For Si2GeSnO8 (P1), which strain along [001] under uniaxial stress gives a minimum direct gap of 2.933 eV, within 0.005 eV? We answer this with calculations in VASP, using PBE. The choice of settings is limited to -0.8, 0, +0.8 and +1.6 %, and no further values can be calculated.

A first calculation at 0 % yields 2.967 eV. This is above the target. With only one result, the direction is not yet known, so a second run at +0.8 % is needed. It yields 2.933 eV. The result falls within the tolerance, so no further runs are needed. In all, two runs were made.